Target: a Drude plasma energy of 7.224 eV, within 0.200 eV. The candidates are 12 crystals with the half-Heusler structure. Their Drude plasma energy is calculated one by one with PBEsol in VASP. The table below shows the volume per atom for each candidate. These values come from earlier calculations.

| candidate | volume per atom (Å³) |
|---|---|
| AlCuIr | 14.9 |
| InCuAu | 19.6 |
| MgCuBi | 21.2 |
| VPtSi | 15.9 |
| TiRuSb | 18.8 |
| MnPdSb | 19.1 |
| InCdGe | 24.5 |
| NbRuSi | 16.7 |
| MgCuSb | 19.5 |
| ZnInGe | 22.0 |
| NiMoSi | 14.2 |
| HfCoSi | 15.6 |

The candidates are crystals with the half-Heusler structure. For such crystals with the half-Heusler structure, earlier results link a larger volume per atom with a higher Drude plasma energy in most cases. The choice relies on this link.

1. The search starts with MgCuSb. The result is 2.893 eV.
2. The result is too low. Next comes InCdGe, with a larger volume per atom of 24.5 Å³. Its value is 7.319 eV.

The match is found. The search ends here, after two runs.